The question for Ba3In2O6 (I4/mmm) is which strain along [001] under uniaxial stress puts its volume per atom at 17.09 Å³, allowing 0.02 Å³ either way. We find out with PBEsol calculations in VASP 6.6.1. Calculations were possible only at -2.4, -1.2, 0, +1.2 and +2.4 %.

At 0 %, the first calculation gives 17.32 Å³. The value so far is too high. Since stretching a crystal usually gives it more volume, the next setting should lie on the side that corrects this, so we try -1.2 %, which gives 17.21 Å³. The straight line through the last two points meets the target at roughly -2.5 %. At -2.4 %, the closest available setting, the result is 17.10 Å³. That is close enough to the target of 17.09 Å³, and the search stops after three runs.